This search finds the pressure for which NaLiNb2Se6 (R32) reaches a volume per atom of 21.8 Å³, with a tolerance of 0.1 Å³. Runs use MACE-MPA-0 in MACE. Calculations can be set up at 0, 1.5, 3 and 6 GPa and at no other settings.

Starting at 0 GPa gives 24.2 Å³. The current value is too high, and pressure lowers the volume per atom. The search therefore moves to 3 GPa. The result there is 22.9 Å³.

A linear estimate from the last two runs puts the target at about 5.5 GPa. The run at 6 GPa, the closest setting, gives 21.8 Å³. With this result inside the tolerance, the search ends. It took three runs.